This search looks for the biaxial strain in the (001) plane that brings the volume per atom of ZrHfSiGeO8 (I-4m2) to 11.738 Å³ within 0.030 Å³, using VASP with PBE. Only the following settings are available for runs: 0, +1.2, +2.4 and +3.6 %.

Our first setting is 0 %, which gives 11.532 Å³. The result so far is too low. Since stretching a crystal usually gives it more volume, the next run moves to +1.2 %, which gives 11.723 Å³. Since the value is within the tolerance, the workflow stops at this point.